# Finding a target density of states near the Fermi level among crystals that contain nickel

Here we have 12 crystals that contain nickel. We want one whose density of states near the Fermi level is 0.95 states/eV per atom, give or take 0.03 states/eV per atom. The runs use vdW-DF-cx in SIESTA, one candidate at a time. The crystal structures were relaxed beforehand with PBE.

Each candidate's mean atomic mass is known in advance. It is listed below.

| candidate | structure | mean atomic mass (u) |
|---|---|---|
| MnNi3 | Cu3Au type | 57.8 |
| TlNi2S2 | I4/mmm | 77.2 |
| Ni4Si3Ge | R3 | 49.0 |
| Fe3Ni2 | Immm | 57.0 |
| CoNiPt | P2/m | 104.2 |
| Mn3Co2Ni | P-3m1 | 56.9 |
| FeNi | WC type | 57.3 |
| Al5CoNi4 | P4/m | 42.9 |
| NiO | rock salt | 37.3 |
| Co5NiRu | Cm | 64.9 |
| Co2NiW3 | P-3m1 | 121.3 |
| CoNiPt | Imm2 | 104.2 |

Among crystals that contain nickel, a higher mean atomic mass mostly goes with a higher density of states near the Fermi level. Earlier results show this. It guides our choice.

The search begins with NiO, which gives 0.82 states/eV per atom. This is too low. So we pick a crystal with a higher mean atomic mass: Ni4Si3Ge, with 49.0 u. It gives 0.36 states/eV per atom. This goes against our guide. The result for Ni4Si3Ge is further from the target. Clearly the mean atomic mass does not decide everything. The search goes on. Since the value is too low, the next choice is CoNiPt (P2/m), with a higher mean atomic mass of 104.2 u. The calculation returns 1.19 states/eV per atom. The value is above the target. Next comes TlNi2S2, whose mean atomic mass is lower at 77.2 u. The result is 0.94 states/eV per atom. The result is close enough to 0.95 states/eV per atom, and the search stops here.